This section asks one question. What biaxial strain in the (100) plane gives In2Cu2Se3S (C2) a volume per atom of 23.885 Å³, within 0.030 Å³? Runs with PET-MAD-S 1.6 in UPET settle it. The available settings are 0, +1.5, +3 and +4.5 %. No others can be used.

At +3 %, the first run yields 24.064 Å³. The value so far is too high. It is known that stretching a crystal usually gives it more volume. The next run therefore used 0 % and gave 23.678 Å³. The last two runs define a straight line. It meets the target near +1.6 %. The nearest setting we can use is +1.5 %, which gives 23.896 Å³. This is within the tolerance, and the search ends.

The table shows the full set of runs in their original order.

```
strain (%)  volume per atom (Å³)
3                         24.064
0                         23.678
1.5                       23.896
```